### Which of the crystals of space group Ia-3 has the wanted band gap

Among 11 crystals of space group Ia-3, we search for a band gap of 6.23 eV, with a tolerance of 0.20 eV. The band gap is calculated for one candidate after another, with r2SCAN in VASP 6.6.1.

The table below lists the volume per atom of each candidate. These values come from earlier calculations.

```
candidate  volume per atom (Å³)
Sc2O3                    12.004
Ga2O3                    10.008
La2O3                    18.354
Al                       23.628
Zn3As2                   20.334
Sn                       32.158
Zn3P2                    18.229
Ge                       21.177
Y2O3                     14.936
Si                       18.325
Al2O3                     8.752
```

For crystals of space group Ia-3, earlier results show that the volume per atom and the band gap mostly move in opposite ways. So a larger volume per atom points to a smaller band gap. I chose candidates with this in mind.

We start with Zn3P2. The result is 0.63 eV.

This is too low. So we pick a crystal with a smaller volume per atom: Ga2O3, with 10.008 Å³. It gives 3.17 eV.

Since the result is too low, we look for a smaller volume per atom. Al2O3 has 8.752 Å³. Its result is 6.34 eV.

The target is met by Al2O3, at 6.34 eV. In total we made three runs.